# Finding the share of N replaced by O at which ScAlIn2N4 (Pm) reaches a target maximum gap near the Fermi level

The maximum gap near the Fermi level of ScAlIn2N4 (Pm) should come to 0.764 eV, within 0.030 eV. Calculations in CP2K with PBE show at which share of N replaced by O this happens. The geometries are those relaxed beforehand with PBEsol. Runs are possible only at 0, 6.25, 12.5 and 25 %.

A run at 25 % opens the search with 0.478 eV. The first run uses the setting at one end of the range and gives a value that is too low. Only settings on one side remain, so 6.25 % comes next. It gives 0.941 eV. A straight line through the last two runs reaches the target near 13.4 %. The nearest available setting is 12.5 %, which gives 0.764 eV. The result is close enough to the target of 0.764 eV. The search stops here.

The following table gives every run, in the order it was made.

<table>
<tr><th>share replaced (%)</th><th>max. gap near the Fermi level (eV)</th></tr>
<tr><td>25</td><td>0.478</td></tr>
<tr><td>6.25</td><td>0.941</td></tr>
<tr><td>12.5</td><td>0.764</td></tr>
</table>